Search among 11 crystals of space group Cmmm for a formation energy of -0.54 eV/atom, within 0.10 eV/atom. Each candidate is calculated separately with MACE-MPA-0, using MACE.

Earlier calculations give the mean nearest-neighbour distance for each candidate, as listed below.

```
candidate   mean nearest-neighbour distance (Å)
Al3Ni5                                    2.445
GeTeO4                                    1.974
Co3Ni2Ru5                                 2.591
Ba3Co                                     3.070
Ba3Zr2HfO9                                2.285
TaBiS4                                    2.494
Zr2InCuAu                                 2.743
ZrHfO4                                    2.103
CoNi2Cu                                   2.487
Ba3ZrTi2O9                                2.176
CoW7                                      2.708
```

In earlier results for crystals of space group Cmmm, the mean nearest-neighbour distance and the formation energy mostly rise together: a larger mean nearest-neighbour distance, a higher formation energy. This trend guides the search among the candidates.

The search begins with ZrHfO4, which gives -3.59 eV/atom. The value is below the target. The next candidate, Zr2InCuAu, has a larger mean nearest-neighbour distance of 2.743 Å and yields -0.37 eV/atom. Linear estimate: mean nearest-neighbour distance about 2.709 Å. Nearest remaining candidate: CoW7, 2.708 Å. Result: 0.12 eV/atom. Contrary to the rule of thumb, CoW7 lies further from the target. Hence the mean nearest-neighbour distance does not decide alone, and the search goes on. To lower the result, Co3Ni2Ru5 is taken next, with a smaller mean nearest-neighbour distance of 2.591 Å. It gives 0.18 eV/atom. The result for Co3Ni2Ru5 moved away from the target, against the rule of thumb. The mean nearest-neighbour distance is therefore not all that counts. The search continues. Since the value exceeds the target, we move to a smaller mean nearest-neighbour distance and take Al3Ni5, whose mean nearest-neighbour distance is 2.445 Å. The result is -0.56 eV/atom. The result is within the tolerance, so this is the crystal that was looked for.